The minimum optical phonon frequency of WN (WC type) versus the biaxial strain in the (11-20) plane, and where it meets the target

Using PBEsol in Quantum ESPRESSO, I searched for the biaxial strain in the (11-20) plane at which WN (WC type) has a minimum optical phonon frequency of 498 cm⁻¹, within 1 cm⁻¹. The available runs are at -1.5, -1, -0.5 and 0 %, and computing at any other setting was not possible.

A first run at 0 % yields 485 cm⁻¹. With the first run at the end of the range already too low, the search could only move one way. Running −0.5 % gave 494 cm⁻¹. Continuing in the same direction to −1 % gives 499 cm⁻¹. Close enough: the result is within tolerance, and three runs were needed in total.